The aim is a minimum direct gap of 1.66 eV for Cu3AsS4 (Pmn2_1), with a tolerance of 0.01 eV. The required biaxial strain in the (001) plane is located by a series of PBEsol0 calculations in VASP 6.6.1. The geometries used here had been obtained beforehand by relaxation with r2SCAN. The settings considered here are restricted to -1.6, -0.8, 0, +0.8 and +1.6 %.

At 0 %, a value of 1.71 eV is obtained. Since the value is too high and the direction of change is not yet known, a second calculation is carried out at -1.6 %, yielding 1.81 eV. A straight line through the last two runs reaches the target at about +0.80 %. The nearest available setting, +0.8 %, gives 1.66 eV. The result is therefore sufficiently close to the target of 1.66 eV, and no further runs were needed.